### The volume per atom of crystals of space group P1 compared with a target value

Using PBEsol in GPAW, we calculate the volume per atom of 11 crystals of space group P1 one by one until one reaches 10.9 Å³, within 0.5 Å³.

Before the search begins, the mean atomic mass is already available for every candidate, as shown below.

| candidate | mean atomic mass (u) |
|---|---|
| SiGeO4 | 27.45 |
| Ru2Os2GeSn3 | 126.42 |
| ZnCu2SnSe3S | 72.52 |
| ZnHgSnSeS3 | 79.98 |
| Rb2Au2IBr5 | 109.13 |
| ZrTiSi2N4O2 | 28.33 |
| Si2GeC | 35.20 |
| Al3InB2N6 | 25.12 |
| Be2SiSnSb2As2 | 69.77 |
| SiGe2CN4O2 | 27.34 |
| Ga2HgS4 | 66.90 |

To choose among the candidates, we use what earlier results for crystals of space group P1 show: a higher mean atomic mass mostly comes with a larger volume per atom.

1. We begin with Be2SiSnSb2As2. Its volume per atom comes out as 22.9 Å³.
2. Because this is too high, we try SiGe2CN4O2, which has a lower mean atomic mass (27.34 u), and obtain 11.1 Å³.

This crystal is the one that was looked for, so the search ends here.